### Finding the biaxial strain in the (001) plane at which AlNi (CsCl type) reaches a set Fermi velocity

For AlNi (CsCl type) I look for the biaxial strain in the (001) plane that brings the Fermi velocity to 7.235 ×10⁵ m/s, give or take 0.010 ×10⁵ m/s, using PBEsol in GPAW 26.7.0. I can only run the calculations at 0, +0.75, +1.5 and +2.25 %.

First run at 0 %: 7.347 ×10⁵ m/s. My first run was at one end of the range of settings, and its value came out too high. That leaves only settings on one side, so I ran +0.75 % next. It gives 7.316 ×10⁵ m/s.

A straight line through the last two runs reaches the target at about +2.71 %. The nearest available setting is +2.25 %, which gives 7.127 ×10⁵ m/s. From a straight line through the last two runs the target should lie at about +1.39 %. At +1.5 %, the closest I can use, I get 7.241 ×10⁵ m/s. That is within the tolerance, so I stop here after four runs.